### Locating a crystal of required Fermi velocity among elemental crystals

Which of 10 elemental crystals has a Fermi velocity of 2.9 ×10⁵ m/s, within 0.4 ×10⁵ m/s? The Fermi velocity is calculated with RPBE in the unnamed plane-wave code, one candidate at a time.

Earlier calculations have already determined the volume per atom of each candidate. These values are listed here.

| candidate | volume per atom (Å³) |
|---|---|
| Cu (fcc) | 12.36 |
| Pd (fcc) | 15.77 |
| Nb (hcp) | 18.99 |
| In (bcc) | 29.19 |
| Fe (bcc) | 11.72 |
| Sb (bcc) | 27.87 |
| In (hcp) | 29.05 |
| Au (fcc) | 18.49 |
| Ca (fcc) | 44.41 |
| Ni (fcc) | 11.22 |

Among elemental crystals, earlier results show a common trend: the larger the volume per atom, the higher the Fermi velocity, in most cases. This trend directs the search.

The search begins with Cu, and the result is 10.7 ×10⁵ m/s.

This is too high, so a crystal with a smaller volume per atom is taken next: Ni, with 11.22 Å³. It gives 2.8 ×10⁵ m/s.

This crystal is the one sought, and the search ends.